Using LDA in the unnamed code, we look for the biaxial strain in the plane normal to [001] that brings the band gap of SrTiO3 (cubic perovskite) to 1.73 eV, within 0.01 eV. You may choose only among 0, +0.6, +1.2, +1.8, +2.4 and +3 %, since no other settings can be run.

The search begins with a run at 0 %, which gives 1.85 eV. The first run was made at an extreme setting, and the result was above the target. This leaves settings on one side only. We therefore try +1.2 % next and obtain 1.79 eV.

From the last two runs, a linear estimate gives about +2.40 %. The run at +2.4 %, the nearest setting available, yields 1.73 eV. That is close enough to 1.73 eV, and no further runs are needed.